This search targets a density of 5.010 g/cm³, within 0.009 g/cm³, for MgGeO3 (R32), varying the pressure. All runs use rigid-ion Morse in LAMMPS. Calculations are available only at the following settings: 0, 2, 4 and 8 GPa.

The first run, at 0 GPa, gives 4.915 g/cm³.
It is known that pressure raises the density. As the value was too low, the search moved to 4 GPa, and the result was 5.011 g/cm³.
The deviation from the target is within the tolerance. The search therefore ends.